Sought: a crystal among 9 crystals that contain magnesium with an effective electron mass of 0.250 mₑ, to within 0.010 mₑ. Calculations use SCAN in VASP 6.6.1, one candidate after another.

From earlier calculations, the minimum direct gap of every candidate is already known.

| candidate | minimum direct gap (eV) |
|---|---|
| Mg2PBr (P3m1) | 2.51 |
| LaMgAlO4 (I4mm) | 3.48 |
| Mg2BeCd2HgSe6 (Pm) | 1.46 |
| MgCd2Se3 (Imm2) | 1.63 |
| Mg2PI (P3m1) | 2.88 |
| MgCd2Te3 (Imm2) | 1.61 |
| Mg2PCl (P3m1) | 2.35 |
| Mg4HfSiO8 (F-43m) | 5.28 |
| MgCd2S3 (Imm2) | 2.20 |

For crystals that contain magnesium, earlier results show that the effective electron mass is mostly larger when the minimum direct gap is larger, so the next candidate is chosen with that in mind.

Calculated first, LaMgAlO4 gives an effective electron mass of 0.386 mₑ. That is too high, so a crystal with a smaller minimum direct gap comes next: MgCd2S3, with 2.20 eV. It gives 0.207 mₑ. Linear estimate from the last two results: a minimum direct gap of about 2.51 eV. The closest remaining candidate is Mg2PBr, at 2.51 eV, giving 0.244 mₑ. It is therefore the crystal that was sought, and no further candidates need checking.